Which of 12 films that contain oxygen has an electron affinity of 2.829 eV, within 0.090 eV? We calculate the electron affinity for one candidate at a time, with vdW-DF-C09 in SIESTA. All structures are first relaxed with PBE. Only then do we compute the values.

The table below shows the band gap for each candidate, taken from earlier calculations.

\begin{tabular}{lrrr}
\hline
candidate & crystal structure & film & band gap (eV) \\
\hline
TiWO5(100) & Pmn2\_1 & 9.5 Å & 1.082 \\
NaLuO2(001) & I4\_1/amd & 10.1 Å & 3.114 \\
MgZnCdO3(11-20) & P3m1 & 10.1 Å & 1.129 \\
Mg3Si3S2O7(001) & – & 7 Å, S at the surface & 1.610 \\
ScInO3(100) & C2/m & 11.6 Å & 1.892 \\
HfO2(001) & rutile & 9.7 Å & 3.913 \\
LaTaO4(010) & Cmc2\_1 & 22.5 Å & 3.168 \\
BaFe2P2O8(100) & P-1 & 8.1 Å & 0.308 \\
Sr2ZrTiO6(100) & I4/m & 8.5 Å & 2.857 \\
Mg3Si3Se2O7(001) & – & 7 Å, Se at the surface & 0.958 \\
CdSn2O3(100) & C2/m & 4.6 Å & 0.970 \\
ZrHfO4(100) & I-4m2 & 6.0 Å & 3.511 \\
\hline
\end{tabular}

Earlier data on films that contain oxygen show a trend. Those with a larger band gap mostly have a smaller electron affinity. We let this trend guide the search. We start with ScInO3(100). The result is 4.190 eV. The result lies above the target. The next candidate needs a larger band gap. We take LaTaO4(010) (3.168 eV) and get 2.866 eV. This crystal meets the target. No further calculation is needed.